We look for the pressure at which ZrTiO4 (I4_1md) has a minimum direct gap of 4.19 eV, within 0.01 eV, and run HSE06 calculations in VASP to find it. The calculations start from structures already relaxed with PBEsol. For this question, the data set offers runs at 0, 3, 6, 9 and 12 GPa and nowhere else.

The first run, at 3 GPa, gives 4.16 eV. That is too low, and one run does not show which way to go, so a second run follows at 6 GPa. It gives 4.19 eV. That matches the target of 4.19 eV within the tolerance, and the search ends after two runs.